## Finding the strain along [11-20] under uniaxial stress that gives YScIn2N4 (R-3m) a chosen minimum direct gap

Let me now determine at which strain along [11-20] under uniaxial stress the minimum direct gap of YScIn2N4 (R-3m) equals 3.600 eV to within 0.006 eV. I calculate it with PBEsol0, running the unnamed code. For the structures I relied on a prior relaxation with r2SCAN, a separate method from the one behind these numbers. I can only run the calculation at -4.5, -3, -1.5 and 0 %, so I will restrict the search to these settings.

I begin at 0 %, which gives 3.615 eV. My first run used a setting at one end of the range, and the value came out too high. That leaves settings on one side only, so I try −3 % next, which gives 3.565 eV. The linear estimate from the last two runs is about −0.9 %. The nearest setting I can use is −1.5 %, and there I obtain 3.600 eV. This is close enough. The answer is −1.5 %, where the value is 3.600 eV.